**Crystals that contain molybdenum: identification of a crystal with a specified formation energy**

The search covers 15 crystals that contain molybdenum, with the aim of finding a formation energy of −0.4296 eV/atom (tolerance 0.0600 eV/atom). Candidates were calculated one after another with PBE in VASP 6.6.1. Each candidate is listed below with its mean atomic mass, which was available before the search.

```
candidate	structure	mean atomic mass (u)
NbMo2	CdI2 type	94.94
MoTeSe	Pmn2_1	100.84
ZrTaMo	Cmme	122.71
Ni6Mo6C	Fd-3m	72.30
Au6Pt6WMo3	I4mm	176.50
Ni2RuMo3Si3	P3m1	65.62
AgPt2IrMo4	Pmm2	134.26
Mo2Si3Ge	P4mm	58.13
ZrTi2MoN4	R3m	42.37
Zr2InMo2Te8	Imm2	116.15
TiMo4	Fmmm	86.33
Fe3W2MoGe2	Pmmm	97.05
Ta2CoMo	Heusler	129.20
RbLaMgMoO6	F-43m	44.06
LaMo6Se8	R-3	89.76
```

For crystals that contain molybdenum, earlier results indicate that the formation energy tends to be higher when the mean atomic mass is higher. This was used to select the next candidate.

The first candidate is RbLaMgMoO6, with a formation energy of −2.4649 eV/atom. The value lies below the target. AgPt2IrMo4, whose mean atomic mass is higher at 134.26 u, was calculated next and gives −0.1013 eV/atom. The linear estimate from the last two results is a mean atomic mass of about 121.73 u. The closest remaining candidate is ZrTaMo, with 122.71 u, and it yields 0.0483 eV/atom. The result for ZrTaMo moved away from the target, contrary to the rule of thumb, so the mean atomic mass alone does not determine the outcome. The search was continued. To lower the result, a candidate with a lower mean atomic mass was selected: Fe3W2MoGe2, with 97.05 u. It gives 0.1498 eV/atom. Against the rule of thumb, Fe3W2MoGe2 lies further from the target. Other factors than the mean atomic mass evidently matter. The search continues. Since the value exceeds the target, Ni2RuMo3Si3 was taken next because of its lower mean atomic mass of 65.62 u. The result is −0.0484 eV/atom. The value lies above the target. Mo2Si3Ge, whose mean atomic mass is lower at 58.13 u, was calculated next and gives −0.3886 eV/atom. This crystal meets the criterion, and the search stops here.